Among 11 films that contain carbon, we look for one whose ionisation energy comes to 3.813 eV, with a tolerance of 0.070 eV. We compute the ionisation energy candidate by candidate, using LAK in VASP 6.6.1. The crystal structures come from an earlier relaxation with PBEsol. Each candidate's band gap is known from earlier calculations. The values are as follows.

| candidate | crystal structure | film | band gap (eV) |
|---|---|---|---|
| Si5Ge2C3(100) | C2 | 15.3 Å | 0.61 |
| RbSrCO3F(11-20) | – | 8 Å, O at the surface | 4.05 |
| SrCO3(001) | Pnma | 4.2 Å | 4.38 |
| ZrSiC2(11-20) | R3m | 9.9 Å | 1.02 |
| TiC(110) | zinc blende | 14.9 Å | 0.47 |
| Rb3Sr3C3S2O7F3(11-20) | – | 8 Å, S at the surface | 3.48 |
| SiC(110) | zinc blende | 20.0 Å, H-capped | 2.36 |
| Al4C3(11-20) | R-3m | 8.3 Å | 1.27 |
| BaP2C(10-10) | R-3m | 9.0 Å | 1.06 |
| NaC(110) | I4_1/acd | 7.1 Å | 3.72 |
| Rb3Sr3Se2C3O7F3(11-20) | – | 8 Å, Se at the surface | 3.05 |

The choice follows a trend from earlier results. In films that contain carbon, the ionisation energy is mostly higher when the band gap is larger.

1. For the first candidate, RbSrCO3F(11-20), we obtain 5.653 eV.
2. With the result above the target, we turn to a smaller band gap. The candidate TiC(110) has a band gap of 0.47 eV and gives 3.762 eV.

The search stops here, after two runs, because this crystal meets the target closely enough.